## Picking one of the point defects in crystals that contain carbon by its substitution energy

We search 12 point defects in crystals that contain carbon for a substitution energy of 2.13 eV, allowing 0.20 eV either way. One candidate at a time, the substitution energy is calculated with PBEsol in the unnamed plane-wave code.

Here are the values of change in volume per atom for the candidates, known from earlier calculations.

| candidate | crystal structure | defect | change in volume (%) |
|---|---|---|---|
| Ta2NbC3 | Immm | B-doped, cell of 30 atoms | 0.538 |
| HfTi2CN2 | Imm2 | Sn-doped, cell of 30 atoms | 2.172 |
| Hf4WC5 | R-3m | Ti-doped, cell of 30 atoms | -1.072 |
| GaMo2C | P6_3/mmc | V-doped, cell of 32 atoms | -0.712 |
| TiTaNb2C4 | P2/m | Hf-doped, cell of 32 atoms | 0.696 |
| Hf8CN4 | R-3m | Zr-doped, cell of 52 atoms | 0.135 |
| Ge2SnC3 | Cc | B-doped, cell of 36 atoms | 0.867 |
| Zr3HfC4 | Cmmm | Y-doped, −2.4% biaxial strain in the (110) plane, cell of 32 atoms | 0.746 |
| Ta2GaC | P6_3/mmc | Ge-doped, cell of 32 atoms | 3.606 |
| MnCN2 | R-3m | P-doped, cell of 32 atoms | 3.272 |
| ThB2C | R-3m | P-doped, cell of 24 atoms | 2.696 |
| HfTa2C3 | I4/mmm | O-doped, cell of 30 atoms | 0.183 |

For point defects in crystals that contain carbon, earlier results point to a simple trend: the change in volume per atom and the substitution energy tend to rise together, so a larger change in volume per atom mostly means a higher substitution energy. That trend guides our choice.

First up is O-doped HfTa2C3. Its substitution energy is -3.29 eV.

We are too low, which points to a crystal with a larger change in volume per atom. With 3.606 %, Ge-doped Ta2GaC fits, and it gives 4.83 eV.

From a straight line through the previous two results, the target should sit at a change in volume per atom near 2.468 %. The best match left is P-doped ThB2C, whose change in volume per atom is 2.696 %, and it gives 0.88 eV.

Joining the last two results with a straight line points to a change in volume per atom of about 2.984 %. Among the remaining crystals, P-doped MnCN2 is closest with 3.272 %. It yields 2.10 eV.

That does it: P-doped MnCN2 gives 2.10 eV, close enough to 2.13 eV, and we needed four runs.